I want to find which of 11 crystals that contain zinc has a minimum direct gap of 2.212 eV, within 0.050 eV. I calculate the minimum direct gap one candidate at a time with PW91 in GPAW 26.7.0. I used structures relaxed with LDA as input for these calculations. Each candidate is listed with its mean atomic mass, known beforehand.

```
candidate,mean atomic mass (u)
Sc2ZnSiO6 (I4/m),27.94
Zn6TeSe5 (R3),76.23
ZnCdHgTe3 (Imm2),126.86
MgZn4CdO6 (R3),41.19
ZnSnO3 (C2/m),46.42
MgZnSe2 (R3m),61.91
ZnIn2SiO6 (I4/m),41.91
ZnSiN2 (R3m),30.37
ZnCdHgS3 (Imm2),79.09
Zn4CdSnO6 (R3),49.05
ZnCdHgSe3 (Imm2),102.55
```

Earlier results for crystals that contain zinc show that those with a higher mean atomic mass mostly have a smaller minimum direct gap. I use this to guide the choice. The first candidate is ZnCdHgTe3, and its minimum direct gap comes out as 0.414 eV. The result is too low. Next is ZnSiN2, whose mean atomic mass is lower at 30.37 u, and it gives 0.870 eV. Too low, so I move to a lower mean atomic mass and pick Sc2ZnSiO6 (27.94 u). The result is 2.244 eV. So this is the one, found after three runs.